The aim is to find, among 10 crystals that contain manganese, a crystal whose minimum optical phonon frequency is 227.6 cm⁻¹ to within 7.0 cm⁻¹. Candidates are calculated one after another using PBEsol in VASP.

Values of the bulk modulus, known from earlier calculations, are listed for all candidates below.

| candidate | bulk modulus (GPa) |
|---|---|
| Mn3Ge (Cu3Au type) | 216.8 |
| MnInCl3 (R3m) | 34.1 |
| MnCoRhGe (F-43m) | 219.0 |
| La2MnCdO6 (R-3) | 145.1 |
| Mn3Si (Cu3Au type) | 234.8 |
| MnAl2Ni3 (P4/mmm) | 171.4 |
| MnPtAs (half-Heusler) | 141.2 |
| Li2MnF4 (Cmmm) | 67.6 |
| NbMnO4 (Cmmm) | 143.2 |
| MgMnCd2S4 (Pm) | 61.1 |

Previous calculations on crystals that contain manganese show that a higher minimum optical phonon frequency is mostly found together with a higher bulk modulus. The next candidate is chosen with this in mind. Mn3Ge is calculated first. Its minimum optical phonon frequency is 183.2 cm⁻¹. The last value being too low, Mn3Si follows, with a higher bulk modulus of 234.8 GPa. It returns 232.0 cm⁻¹. This candidate satisfies the target within the tolerance, which completes the search after two runs.